To find which of 11 crystals that contain sulfur has a bulk modulus of 109 GPa within 2 GPa, candidates are calculated one at a time with PBEsol in VASP. For each candidate, the volume per atom is already known from earlier calculations:

```
candidate    structure  volume per atom (Å³)
ZnAlPS             R3m                19.832
ZnHg2SeS2        I-4m2                24.291
RbYS2             R-3m                26.425
ZrHfS4           I-4m2                22.743
ScS          NiAs type                17.410
Hg4Se3S             Pm                28.129
ScAgTeS           Pmm2                22.203
Ni2SeS            R-3m                13.583
Cd2SeS           I-42d                26.456
TaS4            P4/mcc                18.192
NaLi2TaSe3S         Cm                33.437
```

Earlier results for crystals that contain sulfur show that those with a larger volume per atom mostly have a lower bulk modulus. This guides the choice of the next candidate.

First, TaS4 is calculated. Its bulk modulus is 76 GPa. To bring the value up, a crystal with a smaller volume per atom is chosen: Ni2SeS, at 13.583 Å³. It gives 145 GPa. On a straight line through the two latest results, the target corresponds to a volume per atom near 15.988 Å³. Next is ScS, the closest of those left at 17.410 Å³. It gives 109 GPa. Since the value is within the tolerance, this crystal is the answer, and no further crystals need to be checked.